## Debye temperature of crystals with the Heusler structure: search for a target value

The aim is a crystal among 13 crystals with the Heusler structure whose Debye temperature is 324 K, within 7 K. The Debye temperature is obtained with PBE in VASP for one candidate after another.

Earlier calculations give the mean nearest-neighbour distance for every candidate, as listed below.

\begin{tabular}{lr}
\hline
candidate & mean nearest-neighbour distance (Å) \\
\hline
Zn2RhRu & 2.6210 \\
LiGa2Ni & 2.5660 \\
Li2LaSn & 3.0440 \\
ScInNi2 & 2.7217 \\
Li2TlPb & 3.0578 \\
NbAlFe2 & 2.5586 \\
LiMg2Pt & 2.7817 \\
LiMg2Ga & 2.8895 \\
TiGa2Ag & 2.7929 \\
PrMg2Cd & 3.1747 \\
CuRh2Sn & 2.6924 \\
TiNbRu2 & 2.7086 \\
LiIn2Ru & 2.8242 \\
\hline
\end{tabular}

Earlier data on crystals with the Heusler structure show that the Debye temperature is mostly lower where the mean nearest-neighbour distance is larger. This holds for crystals with the Heusler structure and directs the search.

1. For LiIn2Ru, the first candidate, the Debye temperature comes out as 291 K.
2. Since the value is below the target, LiMg2Pt is chosen for its smaller mean nearest-neighbour distance of 2.7817 Å. Its result is 306 K.
3. The last two results, joined by a straight line, point to a mean nearest-neighbour distance of about 2.7307 Å. ScInNi2, at 2.7217 Å, is the closest left and gives 355 K.

The results so far and the rule guiding the search place the wanted crystal at a mean nearest-neighbour distance between 2.7217 Å and 2.7817 Å. No untried candidate falls in this range. The closest result was that of LiMg2Pt, at 306 K.